Volume per atom of Sr2TiSnO6 (Fm-3m) as a function of pressure

The pressure required for Sr2TiSnO6 (Fm-3m) to have a volume per atom of 12.884 Å³, within a tolerance of 0.020 Å³, is found through a series of MACE-MPA-0 calculations in MACE 0.3.16. Calculations are available only at the settings 0, 1.5, 3, 4.5 and 6 GPa.

The first run, at 0 GPa, gives 12.997 Å³. It is known that pressure lowers the volume per atom. As the result so far is too high, the search moves to 3 GPa, where the value is 12.756 Å³. The last two runs, joined by a straight line, point to roughly 1.4 GPa. At 1.5 GPa, the closest setting that can be used, the result is 12.873 Å³. This is within the tolerance, and the search ends after three runs.